For CoW2Mo (Heusler), the strain along [111] under uniaxial stress is sought at which the density equals 15.08 g/cm³ within 0.01 g/cm³. The search uses PBEsol as implemented in VASP. Calculations can be run only at the following settings: -0.8, 0, +0.8 and +1.6 %.

The search begins at 0 %, where the value is 15.12 g/cm³. The value so far is too high. Since stretching a crystal usually lowers its density, the next setting lies on the side this indicates, and +0.8 % gives 15.07 g/cm³. That lies within tolerance of the target of 15.08 g/cm³, and the search stops after two runs. An interpolation between runs places the exact value of 15.08 g/cm³ at around +0.640 %.